## Adjusting the strain along [100] under uniaxial stress to reach a set minimum direct gap in Si3SnC4 (Amm2)

To establish the strain along [100] under uniaxial stress that gives Si3SnC4 (Amm2) a minimum direct gap of 1.35 eV (tolerance 0.01 eV), a series of LDA calculations was performed with SIESTA. The structures were not relaxed in this step but had already been optimised with PBEsol. Runs are available at -1.6, -0.8, 0, +0.8 and +1.6 % and at no other settings.

The first calculation, at 0 %, gave 1.29 eV.

The result lies below the target. To establish the trend, a second point was calculated at −1.6 %, giving 1.19 eV.

A straight line through the last two points reaches the target at about +0.96 %. The nearest available setting is +0.8 %, which gave 1.33 eV.

The last step moved in the right direction but not far enough, so the next calculation was made further on, at +1.6 %. It gave 1.35 eV.

With this value inside the tolerance, the search was concluded.